Suppose we want the lattice parameter c of SrSc2HfO6 (Imm2) to be 5.478 Å, within 0.005 Å. At which pressure does this happen? We find out through calculations with CHGNet 0.3.0, run in the chgnet package. Only 0, 4, 8 and 16 GPa are available as settings for the runs, and any answer must be chosen from among them.

The first run is made at 0 GPa and gives a value of 5.533 Å. Because the current value is too high, we need to push it the other way. Here a basic physical fact helps: pressure usually shortens the lattice parameters. Following it, we choose 4 GPa and obtain 5.501 Å. A straight line through the last two runs reaches the target at about 6.9 GPa. The nearest setting available is 8 GPa, and it gives 5.476 Å. We have found the setting we were looking for: 8 GPa gives 5.476 Å, which meets the target of 5.478 Å after three runs.